**Searching among crystals that contain silicon for a chosen minimum direct gap**

Among 12 crystals that contain silicon, the aim is to find one with a minimum direct gap of 2.27 eV, within 0.20 eV. The minimum direct gap is calculated with PBE in GPAW, one candidate at a time. The candidates and their known mean atomic masses are listed below.

| candidate | mean atomic mass (u) |
|---|---|
| Ca3SiO5 (R3m) | 25.4 |
| TiSi2CO8 (C2) | 20.3 |
| Si3N4 (P31c) | 20.0 |
| MgSiN2 (Pna2_1) | 20.1 |
| ScNbSi2O8 (I-4m2) | 26.8 |
| Cu2HgSiS4 (I-4) | 60.5 |
| TaSi2AsO8 (I-4m2) | 36.7 |
| Li4SiGeS6 (Cm) | 26.7 |
| Si2SnO6 (C2/c) | 30.1 |
| SiGe (R3m) | 50.4 |
| SiSn2PbO8 (C2) | 50.1 |
| ZrSiGe2O8 (Cmmm) | 32.7 |

For crystals that contain silicon, the minimum direct gap has mostly decreased as the mean atomic mass increased in earlier results. The choice of the next candidate follows this pattern.

First, Cu2HgSiS4 is examined. Its minimum direct gap is 0.63 eV. The value falls short of the target, so the search moves to a lower mean atomic mass. The next candidate, SiSn2PbO8, has 50.1 u. It yields 1.09 eV. The last two results define a straight line that meets the target at a mean atomic mass near 23.4 u. The candidate Ca3SiO5, with 25.4 u, comes closest. The calculation gives 3.32 eV. A straight line through the last two results puts the target at a mean atomic mass of about 37.0 u. Of the remaining candidates, TaSi2AsO8 comes nearest, with 36.7 u. It gives 2.23 eV. It meets the target of 2.27 eV within the tolerance. The search ends after four runs.